Using PBEsol in VASP, the pressure was adjusted from run to run to bring the onset of strong absorption of SrSnO3 (I4/mcm) to 3.39 eV, within 0.02 eV. The available settings are limited to 0, 1.5, 3 and 6 GPa.

Starting at 3 GPa, the value obtained is 3.59 eV. This is too high, and a single run does not show which direction to take, so a second run is made at 0 GPa. It gives 3.38 eV. The result falls within the tolerance, which completes the search. An interpolation between the calculated points places exactly 3.39 eV at about 0.14 GPa.